A value of the pressure is looked for at which the lattice parameter c of Zn2Cd4TeS5 (P3m1) lies within 0.0100 Å of 20.1905 Å. The calculations are done in the unnamed plane-wave code with PBE. Runs are restricted to a fixed set of settings, namely 0, 0.5, 1 and 2 GPa.

To begin with, a calculation is made at 0 GPa. It gives 20.4077 Å. A value that is too high has been obtained. As pressure usually shortens the lattice parameters, the next run is made at 0.5 GPa. This run yields 20.3494 Å.

By a linear estimate through the last two points, about 1.86 GPa would be needed. The run is therefore made at 2 GPa, the nearest available setting, and gives 20.1893 Å. The required accuracy has been reached, and the search is finished with three runs.